The target is an effective hole mass of 0.50 mₑ, with a tolerance of 0.06 mₑ, and the candidates are 13 crystals that contain silicon. Their effective hole mass is calculated individually with optB88-vdW in CP2K 2026.2. Structural relaxation preceded the calculations and was carried out with r2SCAN. For each candidate, the table below gives the band gap obtained in previous calculations.

```
candidate	structure	band gap (eV)
Si7Ge3	I-4m2	0.62
K6Au2Si5Ge3	Pm	0.80
SnSiO4	P-42_1m	2.25
TiSiC2	P6_3mc	1.06
K3AuSi4	Pmmn	0.79
ZrSiC2	P6_3mc	0.88
K3AuSi3Ge	Pmn2_1	0.83
Si7SnC8	Cm	1.83
Si4GeSnN8	Pm	3.02
Si15Ge	Amm2	0.76
ScGaSiGeO7	P1	3.99
K6Au2Si3Ge5	Pm	0.64
TiSi3O8	P3m1	4.18
```

For crystals that contain silicon, previous calculations indicate that the effective hole mass is mostly larger where the band gap is larger. The candidates are selected on this basis.

Starting with Si7SnC8, one obtains 0.72 mₑ.

Being above the target, the result points to a crystal with a smaller band gap. For TiSiC2, with 1.06 eV, the calculation gives 1.68 mₑ.

The rule of thumb fails for TiSiC2, whose result moved away from the target. Factors other than the band gap evidently contribute, and further candidates are examined. Being above the target, the result points to a crystal with a smaller band gap. For K6Au2Si3Ge5, with 0.64 eV, the calculation gives 0.49 mₑ.

The result for K6Au2Si3Ge5, 0.49 mₑ, meets the target of 0.50 mₑ. The search ends after three runs.